## Which pressure yields the wanted minimum direct gap in AlSb (zinc blende)

The goal is the pressure at which AlSb (zinc blende) has a minimum direct gap of 1.747 eV, to within 0.040 eV. Each run uses PBEsol in Quantum ESPRESSO 7.5. Only 0, 1.5, 3 and 4.5 GPa are open to calculation.

Start at 0 GPa. This gives 1.473 eV. The result is too low, and the first run sat at the edge of the range. So only one direction is left. Running 1.5 GPa gives 1.677 eV.

That is closer, yet still short of the target. So we continue to 3 GPa and get 1.863 eV. 1.5 GPa and 3 GPa are neighbours, and the target of 1.747 eV falls between their results. Neither is close enough. The better of the two is 1.5 GPa, at 1.677 eV. Between them, a straight line crosses 1.747 eV at about 2.1 GPa.

The following table gathers the runs above in the order made.

| pressure (GPa) | minimum direct gap (eV) |
|---|---|
| 0 | 1.473 |
| 1.5 | 1.677 |
| 3 | 1.863 |